For TaMoN (P4/nmm), the share of N replaced by As is adjusted until the lattice parameter c comes to 7.86 Å, within 0.02 Å. The lattice parameter c is calculated with PBEsol in the unnamed code. Runs are available only at 0, 6.25, 12.5 and 25 %.

At 25 %, the first run gives 9.78 Å. The starting setting was the most extreme one available. Its value exceeded the target. Settings on the far side do not exist, so the search moved the other way. With 6.25 %, the value is 7.79 Å. The target falls between the values at 6.25 % and 25 %. A run at 12.5 % gives 7.85 Å. No further runs are needed. The tolerance is met.